### Finding the share of Ni replaced by Ag that gives FeNiPt2 (P4/mmm) a chosen maximum atomic spin moment

At which share of Ni replaced by Ag does the maximum atomic spin moment of FeNiPt2 (P4/mmm) come to 3.255 μB, within 0.004 μB? This is answered with PBE in FLEUR. Runs are available only at 0, 33.3, 66.7 and 100 %.

The search starts at 66.7 %. This gives 3.291 μB. This is too high. One run does not show which way to go. So a second run is made at 33.3 %. It gives 3.252 μB. With this, the target is reached. Two runs were needed in total. Interpolating between the runs gives about 35.9 % for exactly 3.255 μB.